## Screening crystals of space group R3 for a target band gap

Search among 8 crystals of space group R3 for a band gap of 3.085 eV, within 0.100 eV. Method: PBE+D3(BJ) in the unnamed plane-wave code, one candidate per run.

Earlier calculations give the following values of formation energy for the candidates.

```
candidate  formation energy (eV/atom)
Sc2I3Br3                        -1.78
Mg2SiSnO6                       -2.45
ZnCdSn2O6                       -1.52
TiCrI6                          -0.93
SnSb2O6                         -1.24
Ti2Br3Cl3                       -1.57
Sc2Br3Cl3                       -2.12
Sc2Br3F3                        -2.86
```

The choice relies on earlier results for crystals of space group R3: where the formation energy is higher, the band gap is mostly smaller.

Candidate 1, Ti2Br3Cl3: band gap 0.000 eV. Below target. Sc2Br3F3, whose formation energy is lower at -2.86 eV/atom, gives 3.032 eV. With a target of 3.085 eV, this crystal meets the criterion, and no further crystals are needed.